# Search over biaxial strain in the (001) plane for a target density in ScGaSiGeO7 (P1)

This entry records the search for the biaxial strain in the (001) plane at which the density of ScGaSiGeO7 (P1) reaches 4.40 g/cm³, within 0.01 g/cm³. Each run is a PBEsol calculation performed in VASP. Calculations are available only at the following settings: -3, -2, -1 and 0 %.

The first run, at 0 %, gives 4.37 g/cm³. So far the result is too low. It is known that stretching a crystal usually lowers its density. The search therefore moves to −2 %, which yields 4.47 g/cm³. From the last two runs, a linear estimate puts the target at about −0.6 %. Of the settings available, −1 % lies closest, and there the result is 4.42 g/cm³. Between the neighbouring settings −1 % and 0 % the result passes the target of 4.40 g/cm³, but neither setting comes within the tolerance. The setting −1 % gives the closest value, 4.42 g/cm³. Interpolating linearly, the target would be reached at roughly −0.6 %.